For ZnCu (CsCl type), the pressure is sought at which the elastic constant C12 equals 133 GPa to within 2 GPa. The runs are done with PBEsol in VASP 6.6.1. The available settings are limited to 0, 2.5, 5 and 10 GPa.

The run at 2.5 GPa comes first and gives 143 GPa. Since the value is too high and its trend unknown, the next run goes to 5 GPa and gives 156 GPa.

A linear estimate points to roughly 0.6 GPa, so the next run is at the nearest setting, 0 GPa. It gives 132 GPa. The value is close enough to the target, so no further run is needed. The search took three runs.